Target: a mean nearest-neighbour distance of 2.611 Å, within 0.020 Å, among 11 crystals of space group Cm. Candidates were calculated one by one with rev-vdW-DF2 in CP2K 2026.2. The table lists the known mean atomic mass of every candidate.

| candidate | mean atomic mass (u) |
|---|---|
| Zr3W3C5 | 80.5 |
| WSeS | 98.3 |
| ScSbTe2Se | 100.2 |
| Ge7Sn3Pb2 | 106.6 |
| TaNbN | 96.0 |
| Si6GeSn3C2 | 51.8 |
| NbMoSe2S2 | 68.5 |
| Zr2AlWN4 | 56.2 |
| Si3SnC2 | 37.8 |
| Si2Ge7Sn3 | 76.7 |
| Ni7PtSi8 | 51.9 |

Earlier results for crystals of space group Cm suggest that the mean nearest-neighbour distance is mostly larger where the mean atomic mass is higher, and the search uses this as a guide. We began with WSeS, which gives 2.459 Å. That is too low, so next is a crystal with a higher mean atomic mass: Ge7Sn3Pb2, at 106.6 u. It gives 2.616 Å. This crystal matches the target of 2.611 Å, and the search stops.